Adjusting strain along [0001] under uniaxial stress to obtain a given volume per atom for Co3NiSi4 (R3)

Calculations with AM05, run in SIESTA, are used to locate the strain along [0001] under uniaxial stress at which the volume per atom of Co3NiSi4 (R3) comes to 10.759 Å³, with a tolerance of 0.009 Å³. Calculations are available at -1.2, 0, +1.2 and +2.4 % and at no other settings.

At +1.2 %, the starting point, the result is 10.697 Å³.

It is known that stretching a crystal usually gives it more volume. Given a value that is too low, the search turns to +2.4 %, where the result is 10.757 Å³. The target of 10.759 Å³ is thereby met within the tolerance, after two runs in all.